The aim here is to find the share of Li replaced by Na at which Li2O (antifluorite) has a refractive index of 1.802, within 0.005. The calculations use PBE in VASP. Runs exist for 0, 12.5, 62.5, 87.5 and 100 % and for no other settings.

The first run, at 0 %, gives 1.710.

At the end of the range, the first run gave a value that is too low. That leaves settings on one side only. Next is 12.5 %, which gives 1.716.

The last step went the right way but not far enough, so the next run goes further, to 62.5 %. It gives 1.757.

Right direction, too small a step. A run further along, at 100 %, comes out at 1.802.

It is within the tolerance, so the search is done after four runs.